For MgO (rock salt), the aim is a strain normal to the plane of 1.1 % within 0.2 %, reached by varying the biaxial strain in the (001) plane. The runs use PBEsol in Quantum ESPRESSO 7.5. Calculations are available only at the settings -2.4, -1.2, +1.2 and +2.4 %.

The search begins at +1.2 %, where the result is −0.7 %. It is known that a crystal that is stretched in a plane usually gets thinner across it. As the result so far is too low, the search moves to −2.4 %, where the value is 1.6 %. A straight line through the last two runs reaches the target at about −1.6 %. The nearest available setting is −1.2 %, which gives 0.8 %. The search concludes without success. The target of 1.1 % lies between the values for the adjacent settings −2.4 % and −1.2 %, and both miss it by more than the tolerance. The closer value, 0.8 %, belongs to −1.2 %. A linear estimate puts the required setting at about −1.6 %.

The table below collects the runs described above in chronological order.

```
strain (%)	normal strain (%)
1.2	-0.7
-2.4	1.6
-1.2	0.8
```